Which of 13 films that contain antimony has a surface energy of 0.789 J/m², to within 0.020 J/m²? The surface energy is obtained candidate by candidate from PET-MAD-S 1.6+D3(BJ) calculations in UPET. Earlier calculations give the mean nearest-neighbour distance of each candidate, as listed in the following table.

```
candidate          crystal structure    film  mean nearest-neighbour distance (Å)
Ga5SbAs2P2(11-20)                R3m   8.1 Å                               2.3945
AlGaInSb3(100)                  Imm2   8.9 Å                               2.6768
Na6BiSb(11-20)                 P-6m2   5.4 Å                               3.0529
Al2SbP(11-20)                    R3m   4.1 Å                               2.3835
Al2GaIn2Sb5(100)                Imm2   4.5 Å                               2.6554
AlGaSbP(11-20)                   R3m   6.2 Å                               2.4126
InBSbP(11-20)                   P3m1   3.9 Å                               2.1163
Sb2Te2Se(010)                     Cm   4.2 Å                               2.6810
Ga3SbAsP(11-20)                 P3m1   8.2 Å                               2.4183
InSb(110)                zinc blende   6.9 Å                               2.8110
Al2SbAs(11-20)                   R3m  18.7 Å                               2.4987
Al5SbAs3P(010)                  Imm2   6.1 Å                               2.4297
SrCaSbI(110)                  P4/mmm  13.2 Å                               3.1675
```

In earlier work on films that contain antimony, crystals with a larger mean nearest-neighbour distance were mostly found to have a lower surface energy. The search uses this tendency to select candidates. AlGaInSb3(100) is taken first and gives 0.664 J/m². As the result falls short of the target, the next candidate has a smaller mean nearest-neighbour distance. This is Al2SbAs(11-20), at 2.4987 Å, which gives 0.786 J/m². With its result inside the tolerance, this crystal is the one sought, and no further candidates are examined.